For Sr2RuSnO6 (P4/mmm), we look for the pressure at which the lattice parameter c equals 8.1785 Å to within 0.0060 Å. Each run uses PET-OMat-S in UPET 0.3.1. We can run the calculation at 0, 2, 4 and 8 GPa, but not at any other setting.

The first run, at 8 GPa, gives 8.0595 Å. Setting 4 GPa is tried next and gives 8.1167 Å. The choice follows from the last result being too low, since pressure usually shortens the lattice parameters. A straight line through the last two runs reaches the target at about −0.3 GPa. The nearest available setting is 0 GPa, which gives 8.1812 Å. The result is close enough to 8.1785 Å, and no further runs are needed.